Finding the biaxial strain in the (001) plane at which Sn (I4_1/amd) reaches a set mean nearest-neighbour distance

Problem: at which biaxial strain in the (001) plane does the mean nearest-neighbour distance of Sn (I4_1/amd) reach 3.020 Å, within 0.004 Å? Calculations with PET-MAD-S 1.6 in UPET 0.3.1 answer this. Runs can be done only at -1, 0, +1 and +2 %.

At 0 %, the first run gives 3.046 Å. Known from physics: stretching a crystal usually moves its atoms apart. With the current value too high, the search moves to −1 % and obtains 3.019 Å. Since this lies within the tolerance of the target value, no further runs are needed.